Runs with PBEsol in GPAW 26.7.0 determine at which biaxial strain in the (0001) plane the mean nearest-neighbour distance of TaSnS2 (P6_3/mmc) equals 2.5354 Å, within 0.0007 Å. Our setup supports runs at -1, 0, +1 and +2 % only.

A first run at +1 % returns 2.5447 Å. Because stretching a crystal usually moves its atoms apart, a result that is too high points to −1 % as the next setting. That run gives 2.5351 Å.

This lies within the tolerance of the target, so the search ends here. Interpolated between the runs, exactly 2.5354 Å lies at roughly −0.94 %.